Finding the strain along [0001] under uniaxial stress that gave LiC6 (P6/mmm) a set uniaxial stress

Goal: a uniaxial stress of 0.285 GPa (within 0.100 GPa) for LiC6 (P6/mmm), to be reached by adjusting the strain along [0001] under uniaxial stress. All runs used PBEsol in VASP 6.6.1. Settings available for the runs: -1.6, -0.8, +0.8 and +1.6 %. Nothing in between could be run.

The first run, at -1.6 %, gave -1.415 GPa.

So far the result was too low. It is known that more stretching needs more tensile stress. On that basis -0.8 % was chosen next. It gave -0.798 GPa.

A straight line through the last two runs reached the target at about +0.60 %. The nearest available setting was +0.8 %, which gave 0.318 GPa.

The search ended here, since the result was inside the tolerance. Total: three runs.